# Finding a crystal with the right minimum direct gap among crystals that contain germanium

Among 11 crystals that contain germanium, which one has a minimum direct gap of 5.7 eV, within 0.1 eV? We calculate the minimum direct gap one candidate at a time with mBJ in VASP. The starting point is a set of structures relaxed with r2SCAN, a different method from the one behind these results.

Here is the mean atomic mass for each candidate, known before we start:

```
candidate,structure,mean atomic mass (u)
MgGe2SnO7,C2,36.39
Ru2Ge3,P-4c2,84.01
Y3GeN3O2,Fmm2,45.93
Ge2SnO6,C222,40.00
Si3Ge,P2/m,39.22
Si2GeSnO8,Pm,31.29
Zr3SiGe2N8,Pm,39.93
SiGe5N8,Pm,35.95
TiGeN2O,Cm,32.90
Si3GeO8,Cmmm,23.74
Ge3Sn3N8,Pm,49.01
```

We lean on earlier results for crystals that contain germanium here, which show that those with a higher mean atomic mass mostly have a smaller minimum direct gap. Our first pick is Ge2SnO6. It comes out at 4.9 eV. Since that is too low, TiGeN2O, with a lower mean atomic mass of 32.90 u, is next. Result: 3.1 eV. Contrary to the rule of thumb, TiGeN2O ends up further from the target. Clearly more than the mean atomic mass matters, but the search continues. Since that is too low, Si3GeO8, with a lower mean atomic mass of 23.74 u, is next. Result: 5.7 eV. So this is the crystal we were looking for.